One of 10 crystals of space group R3m is to be found whose mean nearest-neighbour distance is 2.464 Å, to within 0.030 Å. PBEsol calculations in VASP treat one candidate at a time. The table lists the known mean atomic mass of each candidate.

```
candidate      mean atomic mass (u)
Zn2Cd2TeSe2S                     84
AgAuCl2                          94
SiGe2Pb                          95
BaSrHf2Pd4Bi4                   154
In2NiCu2Ag3                      92
InSbSe3                          95
B12SbP                           20
CaGeCO                           35
Ga3SbP4                          57
AlIn4AsP4                        69
```

The choice uses a trend from earlier results for crystals of space group R3m: where the mean atomic mass is higher, the mean nearest-neighbour distance is mostly larger.

1. Starting with CaGeCO, the calculation gives 2.037 Å.
2. To raise the result, the next crystal has a higher mean atomic mass: Zn2Cd2TeSe2S, 84 u, giving 2.489 Å.

The target of 2.464 Å is met by Zn2Cd2TeSe2S, at 2.489 Å.